The aim was to find which of 11 crystals of three elements had a net spin moment per atom of 0.24 μB, within 0.05 μB. The net spin moment per atom was calculated for one candidate at a time with HSE06 in the unnamed plane-wave code. Relaxed structures were taken from prior PBEsol calculations. For each candidate, the density of states near the Fermi level from earlier calculations is given here.

```
candidate  structure  DOS within 0.2 eV of the Fermi level (states/eV per atom)
GaCo3Ge2      P6/mmm                                                        0.2
MnNiSn      P6_3/mmc                                                        0.3
Mn3CdGe2      P6/mmm                                                        0.4
MnNiSi      P6_3/mmc                                                        0.3
Mn3Ge2Sn      P6/mmm                                                        0.4
Ti2Ta3N5       P-6m2                                                        0.1
Mn3ZnGe2      P6/mmm                                                        0.3
AlCo3Ni4        P2/m                                                        0.3
Co2ReSi      Heusler                                                        0.2
MnInPd2      Heusler                                                        0.3
BaMn2Pb2      I4/mmm                                                        0.2
```

For crystals of three elements, earlier results indicated that the net spin moment per atom is mostly larger where the density of states near the Fermi level is higher. This was used to pick candidates. The search began with MnInPd2, whose net spin moment per atom came out as 1.16 μB. Since the value was too high, GaCo3Ge2 was calculated next, as its density of states near the Fermi level of 0.2 states/eV per atom was lower. The result was 0.21 μB. The value was within the tolerance, so this crystal was taken as the result of the search.